Which of 10 crystals of space group P3m1 that contain selenium has a lattice thermal conductivity at 300 K of 2.4 W/(m K) within 0.2 W/(m K)? To answer this, the lattice thermal conductivity at 300 K was calculated candidate by candidate using PBEsol in the unnamed code.

The candidates and their Debye temperatures, as obtained in earlier calculations, are as follows.

| candidate | elastic Debye temperature (K) |
|---|---|
| MgCd5Te4Se2 | 165 |
| InCuSe2 | 208 |
| Zn6Te3Se2S | 249 |
| Cd3HgTe2Se2 | 157 |
| Cd6Te3Se2S | 168 |
| Hg6SeS5 | 160 |
| ZnCd3Te2Se2 | 183 |
| ZnCdSe2 | 216 |
| MgZn5Se2S4 | 310 |
| Zn2Cd2Te3Se | 184 |

Within crystals of space group P3m1 that contain selenium, earlier results link a higher Debye temperature to a higher lattice thermal conductivity at 300 K in most cases. The candidates were chosen on this basis.

The search starts with ZnCdSe2, which gives 4.2 W/(m K).

To lower the result, a candidate with a lower Debye temperature was selected: Zn2Cd2Te3Se, with 184 K. It gives 2.4 W/(m K).

This crystal is the one sought, and the search ends after two runs.